### Screening films that contain antimony by ionisation energy

The aim was to find which of 13 films that contain antimony had an ionisation energy of 5.0 eV, within 0.1 eV. The ionisation energy was calculated for one candidate at a time with PBE in VASP.

The table below records the band gap of each candidate, taken from earlier calculations.

```json
[
  {"candidate": "KMgSb(100)", "crystal structure": "P4/nmm", "film": "19.4 Å", "band gap (eV)": 1.02},
  {"candidate": "CaGa2Sb2(11-20)", "crystal structure": "R-3m", "film": "8.7 Å", "band gap (eV)": 0.22},
  {"candidate": "Ga2SbAs(11-20)", "crystal structure": "R3m", "film": "8.5 Å", "band gap (eV)": 0.76},
  {"candidate": "Li3Sb(110)", "crystal structure": "Fm-3m", "film": "4.6 Å", "band gap (eV)": 0.59},
  {"candidate": "CdSb2(100)", "crystal structure": "Pna2_1", "film": "5.7 Å", "band gap (eV)": 1.08},
  {"candidate": "GaSb(110)", "crystal structure": "zinc blende", "film": "17.6 Å", "band gap (eV)": 0.37},
  {"candidate": "AlGaIn2Sb4(11-20)", "crystal structure": "R3m", "film": "6.8 Å", "band gap (eV)": 0.23},
  {"candidate": "Ga4InSb2As3(010)", "crystal structure": "Imm2", "film": "4.3 Å", "band gap (eV)": 0.53},
  {"candidate": "In3SbP2(11-20)", "crystal structure": "P3m1", "film": "6.6 Å", "band gap (eV)": 0.61},
  {"candidate": "In2SbP(11-20)", "crystal structure": "P3m1", "film": "4.4 Å", "band gap (eV)": 1.64},
  {"candidate": "In3SbAsP(11-20)", "crystal structure": "P3m1", "film": "4.4 Å", "band gap (eV)": 1.45},
  {"candidate": "KSbO3(11-20)", "crystal structure": "R-3", "film": "5.5 Å", "band gap (eV)": 2.39},
  {"candidate": "Ga3SbP2(010)", "crystal structure": "Imm2", "film": "18.2 Å", "band gap (eV)": 0.50}
]
```

Earlier data on films that contain antimony linked a larger band gap with a higher ionisation energy in most cases. This relation, limited to films that contain antimony, directed the search. The first candidate was Li3Sb(110), with a calculated ionisation energy of 3.5 eV. Since the value fell short of the target, In2SbP(11-20) was chosen for its larger band gap of 1.64 eV. Its result was 5.2 eV. A straight line through the last two results put the target at a band gap of about 1.52 eV. Of the remaining candidates, In3SbAsP(11-20) came nearest (1.45 eV) and gave 5.1 eV. It matched 5.0 eV within the tolerance, which identified it as the crystal looked for. The search took three runs.